Strain normal to the plane of Ti2W2Si3Ge (Pmm2) as a function of biaxial strain in the (010) plane

At which biaxial strain in the (010) plane does the strain normal to the plane of Ti2W2Si3Ge (Pmm2) reach -1.7 %, within 0.2 %? We answer this with PBEsol calculations in VASP. Calculations are available only at -2, -1, +1 and +2 %.

The run at +1 % returns -0.8 %. Because a crystal that is stretched in a plane usually gets thinner across it, a value that is too high points to +2 %. It gives -1.7 %. The result lies within tolerance, so the search stops after two runs.